Finding the strain along [001] under uniaxial stress at which InAlSb2 (P-4m2) reaches a set volume per atom

Task: set the strain along [001] under uniaxial stress so that the volume per atom of InAlSb2 (P-4m2) is 31.91 Å³, within 0.01 Å³. Method: PBE+D4. Program: VASP. Runs are possible only at 0, +0.8, +1.6 and +2.4 %.

Run 1 is at 0 %. It gives 31.83 Å³. The value is too low. We know that stretching a crystal usually gives it more volume. So we move to +1.6 %. The result is 32.00 Å³.

A straight line through the last two runs reaches the target at about +0.75 %. The nearest available setting is +0.8 %. It gives 31.91 Å³. The result is close enough to the target. No further run is needed.